I want the mean nearest-neighbour distance of Ag (hcp) to come to 2.8494 Å, within 0.0008 Å, and I search for the thickness of a film with (0001) faces that achieves this with EAM calculations in LAMMPS. For this exercise, runs are possible at 4.7, 7.1, 9.5 and 11.8 Å only.

My first run, at 4.7 Å, gives 2.8287 Å. Too low on the first run, at a setting that cannot be pushed further: so the remaining candidates all lie on one side. The next run uses 9.5 Å and gives 2.8495 Å. That is within the tolerance, which ends the search.